The aim is to find, among 11 crystals of two elements, one with an effective hole mass of 0.34 mₑ, within 0.04 mₑ. Candidates are calculated one after the other with RPBE in GPAW. Before these calculations, all structures had been relaxed with PBEsol. From earlier calculations, the band gap is known for each candidate. The values are:

| candidate | structure | band gap (eV) |
|---|---|---|
| Rb2Se3 | Cmc2_1 | 0.75 |
| Si3N4 | P31c | 4.77 |
| Ga2Se3 | P6_122 | 1.33 |
| Li2O | antifluorite | 5.14 |
| Si7Ge5 | Cm | 0.55 |
| Cu2O | Pn-3m | 0.59 |
| MgS | rock salt | 2.96 |
| CdS | zinc blende | 1.33 |
| BeS | zinc blende | 4.06 |
| Li2Se | antifluorite | 3.09 |
| SiO2 | rutile | 5.18 |

Earlier results for crystals of two elements show that those with a larger band gap mostly have a larger effective hole mass. This guides the choice of candidates.

1. The first candidate is Ga2Se3. Its effective hole mass comes out as 0.61 mₑ.
2. Too high. A crystal with a smaller band gap is chosen, Cu2O (0.59 eV), and gives 0.36 mₑ.

Cu2O meets the target of 0.34 mₑ with 0.36 mₑ, after two runs.